This section follows a search through 10 films that contain silicon for an ionisation energy of 4.3 eV, with a tolerance of 0.1 eV, where each candidate was calculated in turn with r2SCAN in the unnamed plane-wave code. The following table gathers the band gap of the candidates, taken from earlier calculations.

<table>
<tr><th>candidate</th><th>crystal structure</th><th>film</th><th>band gap (eV)</th></tr>
<tr><td>Ag2SiTe3(010)</td><td>Cmc2_1</td><td>3.8 Å</td><td>1.46</td></tr>
<tr><td>MgSiO3(001)</td><td>C2/m</td><td>11.1 Å</td><td>3.40</td></tr>
<tr><td>SiO2(0001)</td><td>P3_221</td><td>12.7 Å</td><td>4.51</td></tr>
<tr><td>SnSiO4(110)</td><td>C222_1</td><td>15.3 Å</td><td>3.27</td></tr>
<tr><td>WSiO4(110)</td><td>I4_1md</td><td>4.3 Å</td><td>0.90</td></tr>
<tr><td>Si7C(010)</td><td>Cm</td><td>3.6 Å</td><td>0.83</td></tr>
<tr><td>Li2SiO3(110)</td><td>Cmc2_1</td><td>4.6 Å</td><td>4.71</td></tr>
<tr><td>Si5C(100)</td><td>I-4m2</td><td>7.1 Å, H-capped</td><td>0.37</td></tr>
<tr><td>Si3As3N(0001)</td><td>P6_3/m</td><td>9.6 Å</td><td>1.36</td></tr>
<tr><td>HfSiO4(110)</td><td>I4_1/amd</td><td>7.0 Å</td><td>4.87</td></tr>
</table>

The choice of candidates was guided by a trend seen earlier for films that contain silicon: where the band gap is larger, the ionisation energy is mostly higher as well.

Starting with Li2SiO3(110), the calculation yields 6.8 eV. Being too high, the result leads to Si3As3N(0001), a candidate with a smaller band gap of 1.36 eV. Its calculation gives 5.4 eV. Since the result lies above the target, the next candidate has a smaller band gap. It is Si5C(100), at 0.37 eV, and it gives 4.2 eV. This is the crystal that was sought, and the search ends here.